Finding a wanted volume per atom among crystals of three elements

I have 15 crystals of three elements to choose from and want one with a volume per atom of 32.3 Å³, within 0.7 Å³. The volume per atom is calculated with r2SCAN+D3(BJ) in VASP 6.6.1, candidate by candidate.

The mean atomic mass of each candidate is already known and is listed below.

| candidate | mean atomic mass (u) |
|---|---|
| Bi2Te2Se (R3m) | 150.43 |
| PtTeSe (P6_3mc) | 133.88 |
| B3SbN4 (Imm2) | 26.28 |
| Zr4Se5S3 (Cm) | 71.33 |
| Mg3TeSe2 (Cmc2_1) | 59.74 |
| AlB7N8 (Pmm2) | 13.42 |
| Ge3Sb2O9 (P6_3/m) | 43.24 |
| GeSn2C (P3m1) | 80.52 |
| Zn3SiSe (P3m1) | 60.64 |
| AlGa2P3 (I-4m2) | 43.23 |
| TaTlSe4 (P-6m2) | 116.87 |
| Ti4Te5S3 (Cm) | 77.14 |
| KLaO2 (R-3m) | 52.50 |
| W2SeS3 (P3m1) | 90.47 |
| MgGeO3 (P4mm) | 28.99 |

Earlier results for crystals of three elements show that those with a higher mean atomic mass mostly have a larger volume per atom. I use this to guide my choice. I start with Ge3Sb2O9, whose volume per atom comes out as 14.8 Å³. The value falls short of the target, so I move to Bi2Te2Se, whose mean atomic mass of 150.43 u is higher. The calculation gives 32.7 Å³. This candidate is the one I wanted, found after two runs.